Aim of this series: pick out, from 12 bismuth-doped crystals that contain sulfur, a crystal with a change in volume per atom of 4.80 % within 0.10 %, calculating one candidate at a time with PBEsol in VASP. Known from previous calculations, the distance to the site's neighbours of the candidates was as follows.

| candidate | crystal structure | defect | mean distance to neighbours (Å) |
|---|---|---|---|
| Cd2HgTe2S | P3m1 | Bi-doped, cell of 24 atoms | 2.8128 |
| Cd3TeSeS | P3m1 | Bi-doped, −1.5% biaxial strain in the (0001) plane, cell of 24 atoms | 2.8122 |
| MnCr2S4 | spinel | Bi-doped, cell of 28 atoms | 2.5953 |
| Sn2TeS | R-3m | Bi-doped, cell of 28 atoms | 3.0176 |
| Ag3SbS3 | R3c | Bi-doped, cell of 28 atoms | 2.6087 |
| Hg4SeS3 | P-43m | Bi-doped, cell of 32 atoms | 2.7799 |
| Mg3Pb3SeS5 | P3m1 | Bi-doped, cell of 48 atoms | 2.9032 |
| Pb4Se3S | R-3m | Bi-doped, cell of 32 atoms | 3.1087 |
| Hg2TeS | R3m | Bi-doped, cell of 28 atoms | 2.7938 |
| ZnHgSeS | P3m1 | Bi-doped, cell of 36 atoms | 2.7876 |
| ZnCdCu4Sn2S8 | P-42m | Bi-doped, cell of 32 atoms | 2.6219 |
| Zn2BeCd3S6 | P3m1 | Bi-doped, cell of 36 atoms | 2.7119 |

Guide for the choice: in earlier results for bismuth-doped crystals that contain sulfur, those with a larger distance to the site's neighbours mostly had a smaller change in volume per atom. A first calculation on Bi-doped Ag3SbS3 gave a change in volume per atom of 0.23 %. Too low, so a crystal with a smaller distance to the site's neighbours was taken next: Bi-doped MnCr2S4 (distance to the site's neighbours 2.5953 Å). It gave 4.74 %. That matched the target of 4.80 % within the tolerance, and the search among crystals stopped here.